Which of 11 bismuth-doped crystals that contain tin has a change in volume per atom of 0.908 %, within 0.050 %? The change in volume per atom was calculated for one candidate at a time with PET-OMAD-S in UPET.

Values of the distance to the site's neighbours from earlier calculations are available for all candidates and are shown in the table.

```
candidate    crystal structure                      defect  mean distance to neighbours (Å)
SiGe2Sn                   P3m1  Bi-doped, cell of 36 atoms                             2.69
SnSb2Te2Se2               R-3m  Bi-doped, cell of 28 atoms                             2.95
SiGeSnN4                    Cm  Bi-doped, cell of 28 atoms                             2.18
Cu2ZnSnSe4               I-42m  Bi-doped, cell of 32 atoms                             2.68
Ba2TaSnO6               P4/mmm  Bi-doped, cell of 40 atoms                             2.27
Sn3TeSe2                 P-3m1  Bi-doped, cell of 24 atoms                             3.09
Si3GeSn                     Cm  Bi-doped, cell of 30 atoms                             2.68
SnSeS                   I4_1md  Bi-doped, cell of 24 atoms                             2.82
Cu2ZnSnS4                I-42m  Bi-doped, cell of 32 atoms                             2.63
Si2GeSn                   P3m1  Bi-doped, cell of 32 atoms                             2.73
SnPb3O6                    R-3  Bi-doped, cell of 40 atoms                             2.15
```

Among bismuth-doped crystals that contain tin, a larger distance to the site's neighbours has in earlier results mostly gone together with a smaller change in volume per atom, and the search makes use of this. The value obtained for Bi-doped SiGeSnN4, the starting candidate, is 1.742 %. The next candidate is Bi-doped Cu2ZnSnS4, selected for its larger distance to the site's neighbours of 2.63 Å, since the previous value was too high. Its result is 1.417 %. The value lies above the target. Bi-doped SnSeS, whose distance to the site's neighbours is larger at 2.82 Å, is therefore calculated next and gives 1.758 %. Contrary to the rule of thumb, the result for Bi-doped SnSeS moved away from the target, so the distance to the site's neighbours is evidently not the only factor. The search continues. As the result exceeds the target, the search moves to a larger distance to the site's neighbours. The next candidate, Bi-doped Sn3TeSe2 (3.09 Å), yields −0.482 %. Linear estimate from the last two points: target at a distance to the site's neighbours of about 2.92 Å. Closest remaining candidate: Bi-doped SnSb2Te2Se2, at 2.95 Å. Result: 0.951 %. Since the value is within the tolerance, this crystal is identified as the one sought, and no further candidates need to be examined.